The aim was to find the strain along [111] under uniaxial stress for which the density of HfN (rock salt) equals 13.86 g/cm³ within 0.01 g/cm³. All runs used r2SCAN+SOC in the unnamed plane-wave code. Calculations are available only at the following settings: -0.8, 0, +0.8 and +1.6 %.

We began at 0 %, which yields 13.81 g/cm³.

Because stretching a crystal usually lowers its density, a value that is too low indicates on which side the target lies. The next run was therefore made at -0.8 % and yielded 13.86 g/cm³.

The result is within the tolerance, so no further runs were required.